### Tuning the volume per atom of BaCa2PbO (P4/mmm) by biaxial strain in the (100) plane

The question is at which biaxial strain in the (100) plane the volume per atom of BaCa2PbO (P4/mmm) equals 27.383 Å³, to within 0.020 Å³. It is answered by PBE calculations carried out in SIESTA 5.4.2. Runs are available only at the following settings: -0.5, 0, +0.5 and +1 %.

At 0 %, the calculated value is 27.212 Å³.

Because stretching a crystal usually gives it more volume, and the value obtained so far is too low, the search moves to +0.5 %. This run gives 27.376 Å³. The result agrees with the target of 27.383 Å³ within the tolerance. The search is complete after two runs.